At which thickness of a film with (10-10) faces does the mean nearest-neighbour distance of Ta2AlC (P6_3/mmc) reach 2.286 Å, within 0.002 Å? Calculations with PET-OMat-S in UPET answer this. Calculations can be run only at the settings 5.3, 8, 10.6 and 13.3 Å, so the answer has to be taken from among these values.

The result of the first run, at 13.3 Å, is 2.315 Å.

The first run used a setting at one end of the available range, and its result was too high. Only settings on one side of it remain, so the next run uses 8 Å, which gives 2.287 Å. This meets the target of 2.286 Å within the tolerance, and no further runs are needed.